Among 14 crystals with the zinc-blende structure, we look for one whose band gap equals 1.22 eV to within 0.20 eV. The band gap is calculated with HSE06 in the unnamed code, one candidate after another. The starting point for these calculations was a set of structures already relaxed with PBEsol.

For each candidate the mean atomic mass is already known, as the following table shows.

```
candidate  mean atomic mass (u)
SiGe                       50.4
HfC                        95.3
SnC                        65.4
AlP                        29.0
MgO                        20.2
TiC                        29.9
AlN                        20.5
SiC                        20.0
InAs                       94.9
GaP                        50.3
InSb                      118.3
CuCl                       49.5
AlSb                       74.4
CdTe                      120.0
```

Earlier results for crystals with the zinc-blende structure show that those with a higher mean atomic mass mostly have a smaller band gap, and this guides our choice among the candidates.

For the first candidate, AlP, the band gap comes to 2.29 eV. As the last result is too high, we pick SiGe, whose mean atomic mass of 50.4 u is higher, and find 1.09 eV. The result lies close enough to the target of 1.22 eV, and this crystal is therefore the one sought.